The biaxial strain in the plane normal to [111] at which Cu (fcc) reaches a target volume per atom

The aim is to find the biaxial strain in the plane normal to [111] that brings the volume per atom of Cu (fcc) to 11.22 Å³ within 0.02 Å³. We calculate this with LDA in the unnamed plane-wave code. We compute this quantity only at -1.25, -0.42, 0, +0.42, +1.25, +2.08 and +2.5 %.

At 0 %, the calculation yields 10.89 Å³.

With the current value too low, we turn to +0.42 %, because stretching a crystal usually gives it more volume. This run yields 10.95 Å³.

The straight line through the two most recent points crosses the target at roughly +2.31 %. Running at +2.5 %, as close as the settings allow, gives 11.22 Å³.

This run satisfies the tolerance and completes the search.

For reference, the table below gives each run in chronological order.

| strain (%) | volume per atom (Å³) |
|---|---|
| 0 | 10.89 |
| 0.42 | 10.95 |
| 2.5 | 11.22 |